This section determines, by PBEsol calculations in VASP, the strain along [100] under uniaxial stress for which the mean nearest-neighbour distance of Pb2O3 (Cmcm) is 2.242 Å, within 0.001 Å. The setting can take only the values -2, -1, 0, +1 and +2 %, and no others are available for calculation.

A first calculation at 0 % gives a value of 2.246 Å. At this stage the result was too high. It is known that stretching a crystal usually moves its atoms apart. Accordingly, the search moved to -2 %, where the calculated value was 2.238 Å.

The straight line through the two most recent points crosses the target at about -1.0 %. A run at -1 %, the nearest available setting, gives 2.242 Å. This result lies within the tolerance, and the search ended.